This section describes a search among 14 films that contain vanadium for a density of states near the Fermi level of 1.14 states/eV per atom, within a tolerance of 0.02 states/eV per atom. Each candidate was calculated in turn with PBEsol as implemented in VASP 6.6.1. For each candidate, the mean nearest-neighbour distance is already known from earlier calculations, as listed below.

```
candidate       crystal structure    film  mean nearest-neighbour distance (Å)
VPt3(111)              Cu3Au type   6.7 Å                               2.6713
VC(001)                 rock salt  18.5 Å                               2.0196
NbVC2(11-20)                P-6m2   9.1 Å                               1.9725
VIr(110)                   P4/mmm   9.6 Å                               2.5904
VFe(110)                CsCl type  12.0 Å                               2.4012
TaVWSi6(110)                 I4mm   4.5 Å                               2.4953
Ti2VMoN2(100)                Imm2   4.0 Å                               1.9722
V3B2(100)                  P4/mbm   8.5 Å                               2.0245
TaVN2(100)                   Imm2   4.3 Å                               2.0128
VWCN(11-20)                   R3m   4.5 Å                               1.9938
VN(11-20)                 WC type   5.4 Å                               1.9438
ZrV2N3(10-10)               P-3m1  10.4 Å                               1.9835
VCo2MoSi2(100)             Pmn2_1   7.1 Å                               2.3088
VWN2(100)                    Imm2   4.2 Å                               2.0095
```

Earlier results for films that contain vanadium show that those with a larger mean nearest-neighbour distance mostly have a higher density of states near the Fermi level. We use this to guide the choice of candidates.

The first candidate is VWN2(100), whose density of states near the Fermi level comes out as 0.90 states/eV per atom. This is too low, so the next candidate should have a larger mean nearest-neighbour distance. We chose VCo2MoSi2(100), with a mean nearest-neighbour distance of 2.3088 Å, which gives 1.05 states/eV per atom. Fitting a straight line to the last two results gives a mean nearest-neighbour distance of about 2.4884 Å for the target. The next candidate is TaVWSi6(110) (2.4953 Å), the nearest one remaining, which gives 0.66 states/eV per atom. Here the rule of thumb does not hold: TaVWSi6(110) moves the result away from the target. Other factors besides the mean nearest-neighbour distance evidently matter, and the search continues. Since the result is too low, we moved to a larger mean nearest-neighbour distance and calculated VPt3(111) (2.6713 Å), obtaining 1.22 states/eV per atom. The linear estimate based on the last two results is a mean nearest-neighbour distance of about 2.6462 Å. We therefore calculated VIr(110), whose mean nearest-neighbour distance of 2.5904 Å is the closest among those left, and obtained 1.14 states/eV per atom. That matches the target of 1.14 states/eV per atom, so this is the crystal sought, found after five runs.